Strain normal to the plane of NbP (I4_1md) as a function of biaxial strain in the (001) plane

Target: strain normal to the plane of NbP (I4_1md) at 2.1 % ± 0.2 %. Variable: biaxial strain in the (001) plane. Method MS2, program VASP. Runs are available only at -2, -1, +1 and +2 %.

Start at +1 %. Result: -1.0 %.

-2 % was chosen next because a crystal that is stretched in a plane usually gets thinner across it and the value so far is too low. It gives 2.1 %. The result is close enough to 2.1 %. Search ends.